Finding the share of S replaced by Se that gives Cd2TeS (P3m1) its wanted Poisson's ratio

The aim is to find the share of S replaced by Se at which Cd2TeS (P3m1) attains a Poisson's ratio of 0.3411, to within 0.0005. Calculations with PET-OMat-S in UPET 0.3.1 provide the answer. Runs are available at 0, 33.3, 66.7 and 100 % and at no other settings.

The first run, at 66.7 %, gives 0.3461. The value lies above the target. One run alone does not reveal the direction, so we try 100 % next and obtain 0.3413. With this result inside the tolerance, the search concludes.